For NaAlBrN (R3m), we look for the pressure at which the density equals 2.778 g/cm³ to within 0.020 g/cm³. Each run uses PET-MAD-S 1.6 in UPET. Runs are possible only at 0, 1, 2 and 3 GPa, so the answer is limited to these settings.

Starting from 0 GPa, the calculation returns 2.549 g/cm³. The current result is too low, and pressure raises the density. The search accordingly continues with 2 GPa and obtains 2.776 g/cm³. That meets the target of 2.778 g/cm³ within the tolerance. The search ends after two runs.